Calculations with EAM in LAMMPS serve to determine the biaxial strain in the (001) plane at which Fe2Ni3Pt3 (P4mm) reaches an in-plane stress of −0.9 GPa, within 0.2 GPa. The accessible settings are limited to -2, -1, +1 and +2 %, and no intermediate values can be run.

The search starts at +1 %, which gives 0.8 GPa. It is known that more stretching needs more tensile stress. With the current value too high, the search moves to −1 %, and the run returns −1.0 GPa. The search is complete, since this value is within the tolerance.